Which of 10 crystals of space group I4/mmm has a volume per atom of 26.4 Å³, within 0.8 Å³? The volume per atom is calculated with PBE in VASP, one candidate at a time.

As a guide, the following table gives the mean atomic mass of each crystal, already known.

| candidate | mean atomic mass (u) |
|---|---|
| MgTl2S2 | 99.4 |
| HfB12 | 23.7 |
| Zr3S2 | 67.6 |
| BeTeS4 | 44.1 |
| YP3 | 45.5 |
| Bi4O | 170.4 |
| Er4Br | 149.8 |
| PdBi2 | 174.8 |
| BiTe | 168.3 |
| WSi2 | 80.0 |

For crystals of space group I4/mmm, earlier work suggests a general tendency: where the mean atomic mass is higher, the volume per atom is mostly larger as well. The search makes use of this.

1. The search starts with Er4Br, which gives 32.7 Å³.
2. The result exceeds the target, and the search turns to a lower mean atomic mass. The choice is MgTl2S2, at 99.4 u, which yields 26.4 Å³.

This crystal fulfils the requirement, and no further candidates need to be examined.